Our target is a band gap of 2.79 eV for LaGa2BiO6 (P4/mmm), with a tolerance of 0.01 eV. The quantity to vary is the pressure. Calculations are done with RPBE in SIESTA 5.4.2. Before these calculations, all structures had been relaxed with PBE. The calculations are limited to the settings 0, 2.5, 5 and 10 GPa.

At 0 GPa, the calculation gives 2.55 eV.

A first result below the target at the outermost setting leaves only one direction open. The search therefore turns to 5 GPa and finds 2.68 eV.

We draw a straight line through the last two results. It meets the target near 9.2 GPa. We run at 10 GPa, the closest setting, and get 2.79 eV.

The result agrees with the target 2.79 eV within the tolerance. We stop after three runs.